## Searching crystals that contain titanium for a chosen longitudinal speed of sound

Our goal is a longitudinal speed of sound of 9.1 km/s, within 0.2 km/s, among 9 crystals that contain titanium. We compute the longitudinal speed of sound of one candidate after another with PET-OMat-S in UPET. For each candidate, the table gives the known mean atomic mass.

| candidate | structure | mean atomic mass (u) |
|---|---|---|
| HfTiC | R3m | 79.46 |
| HfTiCuSb3 | Pmm2 | 109.20 |
| CaTiO3 | cubic perovskite | 27.19 |
| ZrTi3NbN5 | I4mm | 39.78 |
| TiTaCu2 | Pmmm | 88.98 |
| Ti3MoSi2 | P-3m1 | 49.29 |
| TiTaSi4 | P2/c | 56.86 |
| ZrHf4TiN6 | C2/m | 78.09 |
| Ti2TaAl12Mo | P4/mmm | 43.53 |

Earlier results for crystals that contain titanium show that those with a higher mean atomic mass mostly have a lower longitudinal speed of sound. We use this to guide the choice.

1. First we calculate HfTiC, which gives a longitudinal speed of sound of 5.0 km/s.
2. Too low. A lower mean atomic mass should help, so we try CaTiO3 (27.19 u) and get 9.0 km/s.

The result lies within the tolerance of the target, which makes this the crystal we seek.